**Adjusting the thickness of a film with (11-20) faces until MgCdTe2 (R3m) has the required electron affinity**

I looked for the thickness of a film with (11-20) faces at which the electron affinity of MgCdTe2 (R3m) hits 3.53 eV (tolerance 0.02 eV), using r2SCAN in VASP. Runs are only available at 4.6, 6.9, 9.2 and 11.4 Å.

First run at 4.6 Å, result 3.08 eV. The value from the first run, at the edge of the available settings, is too low. That leaves one direction only, and 6.9 Å gives 3.39 eV. Correct direction, too small a step. Next run at 9.2 Å: 3.47 eV. Right direction, but not far enough, so next is 11.4 Å: 3.54 eV. 3.54 eV at 11.4 Å is close enough to 3.53 eV. That took four runs.